Among 11 films that contain fluorine, we look for one whose ionisation energy is 6.334 eV, to within 0.200 eV. Each candidate is calculated in turn with PBEsol, using SIESTA. The following table gives, for each candidate, the band gap obtained in earlier calculations.

```
candidate        crystal structure                              film  band gap (eV)
Cs2NF(100)                       –            7 Å, Cs at the surface           0.59
AgHF2(11-20)                  R-3m                             5.5 Å           2.14
MgFeF4(100)                   Cmmm                             6.7 Å           0.15
Si4F(111)                        –  13 Å, H-capped, F at the surface           0.74
ZnCdPF(11-20)                P-6m2                             8.1 Å           0.87
Cs2PtBr4F2(110)                  –             8 Å, F at the surface           1.53
YTeF(11-20)                   R-3m                             6.1 Å           1.04
CsAsF6(11-20)                  R-3                             3.7 Å           5.00
CdF2(110)                 fluorite                             5.8 Å           2.70
PbF2(001)                 P4_12_12                            12.1 Å           4.03
MgZnF4(100)                P-42_1m                             9.5 Å           4.77
```

In earlier results for films that contain fluorine, the crystals whose band gap is larger mostly have an ionisation energy that is higher. This trend guides the choice.

For AgHF2(11-20), the first candidate, the calculation gives an ionisation energy of 5.869 eV. The result lies below the target. We therefore turn to a crystal with a larger band gap, namely PbF2(001) (4.03 eV), and obtain 6.365 eV. The result meets the target of 6.334 eV within the tolerance, and this crystal is the one sought.